Search among crystals of space group Pmn2_1 for a target mean nearest-neighbour distance

Among 11 crystals of space group Pmn2_1, one with a mean nearest-neighbour distance of 2.142 Å, within 0.020 Å, was sought. Each candidate was calculated in turn with MACE-MPA-0 in MACE 0.3.16. The mean atomic mass of each candidate was already known and is listed below.

| candidate | mean atomic mass (u) |
|---|---|
| AlPtIrAs | 122 |
| GeSn2C | 81 |
| GaPd2Sb | 101 |
| AlCuRu2 | 73 |
| HfNiSi2 | 73 |
| GaInSb2 | 107 |
| ZnCdO2 | 52 |
| NbAlO4 | 31 |
| TiPtSiGe | 86 |
| NiRu3SiGe | 77 |
| Mn2AsP | 54 |

The candidates were ordered using earlier results for crystals of space group Pmn2_1: in those, a higher mean atomic mass mostly meant a larger mean nearest-neighbour distance.

1. The search began with NiRu3SiGe, which gave 2.444 Å.
2. Since the value exceeded the target, ZnCdO2, with its lower mean atomic mass of 52 u, was taken next, giving 2.051 Å.
3. By a straight line through the last two points, the target lay at a mean atomic mass of about 58 u. Among the remaining candidates Mn2AsP was nearest (54 u) and gave 2.307 Å.

The search ended without a match. From the results so far and the rule that guided the search, the wanted crystal was expected to have a mean atomic mass between 52 u and 54 u, but none of the untried candidates fell in that range. The closest result was that of ZnCdO2, at 2.051 Å.